# Setting the share of Ga replaced by In to obtain a target band gap for GaP (wurtzite)

Our question concerns GaP (wurtzite): what share of Ga replaced by In brings its band gap to 1.240 eV, give or take 0.020 eV? To find out, we run PBE calculations in VASP. For this task, the runs have been set up at 0, 33.3, 66.7, 83.3 and 100 % and at no other settings.

As a starting point we take 66.7 %, and the result is 0.807 eV. The result falls short of the target. To find out which way to move, we need a second run, at 83.3 %, and this one gives 0.589 eV. A straight line through the last two runs reaches the target at about 34 %. The nearest available setting is 33.3 %, and it gives 1.178 eV. The result improved but did not reach the target, so we continue to 0 %, where the calculation gives 1.288 eV. Since 0 % and 33.3 % are neighbouring settings and neither of their results comes within the tolerance of the target, there is nothing left to try, even though the target of 1.240 eV lies between them. We therefore record 0 %, with 1.288 eV, as the closest setting, and note that linear interpolation puts the target at about 15 %.